I am looking for the biaxial strain in the (010) plane at which the density of Zn2SeS (Pmn2_1) comes to 4.64 g/cm³ (within 0.01 g/cm³), using vdW-DF-cx in SIESTA 5.4.2. I can only run calculations at the following settings: -0.8, 0, +0.8 and +1.6 %.

My first calculation was at +1.6 %. The result is 4.56 g/cm³.

The value so far was too low. Since stretching a crystal usually lowers its density, I moved to +0.8 %, on the side this points to, and obtained 4.60 g/cm³.

Fitting a line to the last two runs puts the target at about 0.00 %, so I went to 0 % as the nearest setting. It gives 4.64 g/cm³.

This result lies within the tolerance, and I ended the search at this point.